## Screening point defects in crystals that contain sulfur by change in volume per atom

Which of 15 point defects in crystals that contain sulfur comes to a change in volume per atom of −2.3 %, give or take 0.2 %? To find out, r2SCAN+D3(BJ)-ATM calculations in the unnamed plane-wave code are run for one candidate at a time. The following table gives, for each candidate, the distance to the site's neighbours obtained in earlier calculations.

| candidate | crystal structure | defect | mean distance to neighbours (Å) |
|---|---|---|---|
| Sb2AsS2 | C2/m | Bi-doped, cell of 30 atoms | 2.86 |
| NbMo3S8 | P-6m2 | 4.17% P | 2.41 |
| ZnCu2GeS4 | Pmn2_1 | In-doped, cell of 32 atoms | 2.44 |
| MgCu2SiS4 | Pmn2_1 | B-doped, cell of 32 atoms | 1.94 |
| TiNbW2Se4S4 | P-6m2 | 25% Sb | 2.89 |
| ZnCdHgS3 | Cm | Cl-doped, cell of 36 atoms | 2.77 |
| Re3SnTe4S4 | R3m | Bi-doped, cell of 48 atoms | 2.89 |
| Cu2AgPS4 | Pmn2_1 | Sb-doped, cell of 32 atoms | 2.54 |
| WMoS4 | P-6m2 | 25% Sc, −0.5% biaxial strain in the (0001) plane | 2.45 |
| ZrTiS4 | P-3m1 | Ga-doped, cell of 24 atoms | 2.47 |
| Al4Se3S | P3m1 | Zn-doped, cell of 32 atoms | 2.41 |
| Ag2HgSiS4 | I-42m | Sb-doped, cell of 32 atoms | 2.69 |
| NbS2 | CdI2 type | 5.56% Se | 2.64 |
| CuInS2 | I-42d | Rh-doped, cell of 32 atoms | 2.31 |
| In2S3 | R-3c | Si-doped, cell of 30 atoms | 2.42 |

Earlier results for point defects in crystals that contain sulfur show that those with a larger distance to the site's neighbours mostly have a larger change in volume per atom, and this guides the choice of candidates. The crystal Bi-doped Re3SnTe4S4 comes first, and its change in volume per atom turns out to be 0.6 %. The value is too high, which points to a smaller distance to the site's neighbours. The next choice, WMoS4 with 25% Sc at 2.45 Å, yields −1.0 %. As the result is too high, the search moves to a smaller distance to the site's neighbours and takes Rh-doped CuInS2 (2.31 Å), which comes out at −2.3 %. With this the result falls inside the tolerance, which identifies the crystal that was looked for.